We looked for the strain along a shortest lattice vector under uniaxial stress that brings the band gap of Pt3SnSe6S2 (single layer) to 1.010 eV, with a tolerance of 0.009 eV, using PBE in Quantum ESPRESSO 7.5. Only the settings -1.6, -0.8, 0, +0.8 and +1.6 % were possible for the runs.

At 0 %, the result is 0.923 eV. This is lower than we want, and we need a second point to see which way to go. At -0.8 % we get 0.875 eV. From a straight line through the last two runs we expect the target at about +1.45 %. The nearest setting is +1.6 %, giving 1.005 eV. That is within the tolerance, so the search stops here.

For reference, the following table collects every run described above in the order they were done.

| strain (%) | band gap (eV) |
|---|---|
| 0 | 0.923 |
| -0.8 | 0.875 |
| 1.6 | 1.005 |